I wanted to know at which biaxial strain in the (100) plane the volume per atom of TeO2 (P2_12_12_1) reaches 16.53 Å³, within 0.05 Å³. I answered this with calculations using PBE in VASP. Calculations are possible at -1, 0, +1 and +2 % only, and at no other setting.

My first run was at +2 %, and the result is 17.45 Å³. The current value is too high. From physics, stretching a crystal usually gives it more volume. The next setting is therefore +1 %, and there the value is 17.13 Å³. A straight line through the last two runs reaches the target at about -0.9 %. The nearest setting available is -1 %, which gives 16.51 Å³. With 16.51 Å³ at -1 %, the target is met after three runs.

The following table repeats each run described above, in the sequence in which it was made.

```
strain (%)  volume per atom (Å³)
2                          17.45
1                          17.13
-1                         16.51
```